Target: a mean nearest-neighbour distance of 1.71 Å for SiO2 (P3_121), within 0.01 Å. Variable: share of Si replaced by Ti. Method: PBEsol in VASP. Runs are possible only at the following settings: 0, 33.3, 66.7 and 100 %.

Run 1 is made at 100 %. Result: 1.81 Å. Because the starting setting lies at the edge of the range and its result is too high, the remaining settings all lie on one side. Of these, 33.3 % is run next and yields 1.65 Å. Fitting a straight line to the last two results puts the target near 58 %. The run is made at 66.7 %, the nearest available setting, and gives 1.71 Å. This meets the target of 1.71 Å within the tolerance, and the search is complete after three runs.

The table that follows summarizes every run, in the order in which it was made.

| share replaced (%) | mean nearest-neighbour distance (Å) |
|---|---|
| 100 | 1.81 |
| 33.3 | 1.65 |
| 66.7 | 1.71 |